### Maximum zone-centre phonon frequency without LO shift of BaTiO3 (P4mm) and the strain along [110] under uniaxial stress required for a given value

The maximum zone-centre phonon frequency without LO shift of BaTiO3 (P4mm) is to be brought to 524.2 cm⁻¹, within 2.0 cm⁻¹, by adjusting the strain along [110] under uniaxial stress. Each run is a PBEsol calculation in Quantum ESPRESSO. Runs can be performed only at -2.4, -1.2, 0, +1.2 and +2.4 %.

The search begins at +2.4 %, which gives 506.6 cm⁻¹.

The search began at the end of the range. That first value was too low. So the remaining settings all lie on one side. Next comes 0 %, which gives 522.8 cm⁻¹. That result lies within the tolerance, and the search is complete.